We look for a minimum optical phonon frequency of 55.7 cm⁻¹, within 4.0 cm⁻¹, among 14 crystals of space group P4/mmm, calculating one candidate at a time with PBEsol in VASP.

Here is the bulk modulus of each candidate, as found in earlier calculations.

| candidate | bulk modulus (GPa) |
|---|---|
| MnCd2 | 62 |
| Ta3Ru2W | 271 |
| LuGaIn2 | 68 |
| RbMg4As2P | 29 |
| LuIn2Si | 75 |
| Al2RhMo | 194 |
| TiRu2Mo | 268 |
| CoRu2W | 329 |
| NbAlIr2 | 269 |
| Nb5Co4W | 229 |
| NbIr | 284 |
| GaAlN2 | 249 |
| Al3Co2Ir | 211 |
| MgNbPt2 | 178 |

Earlier results show a rule for crystals of space group P4/mmm: if the bulk modulus is higher, the minimum optical phonon frequency is mostly higher too. The choice follows this rule. We start with NbAlIr2. Its minimum optical phonon frequency comes out as 106.3 cm⁻¹. The result is above the target, so we move to a lower bulk modulus. The crystal MgNbPt2, at 178 GPa, gives 92.2 cm⁻¹. To come down, we choose LuIn2Si, whose bulk modulus is lower, at 75 GPa. Its result is 55.8 cm⁻¹. This crystal meets the target within the tolerance, and the search ends after three runs.